For CdBr2 (single layer), we look for the biaxial strain in its plane that gives an electron affinity of 4.18 eV within 0.01 eV. Each run is a calculation with PBE in CP2K. Only the settings -0.75, 0, +0.75 and +1.5 % can be used in the calculations.

Starting at 0 %, the value comes out as 4.20 eV. This lies above the target. A second run at -0.75 % is needed to establish the direction, and it gives 4.14 eV. Since -0.75 % and 0 % are neighbouring settings whose results bracket the target of 4.18 eV, and neither result is within the tolerance, no available setting satisfies the condition. The nearest result is 4.20 eV, obtained with 0 %. By linear interpolation the target corresponds to about -0.25 %.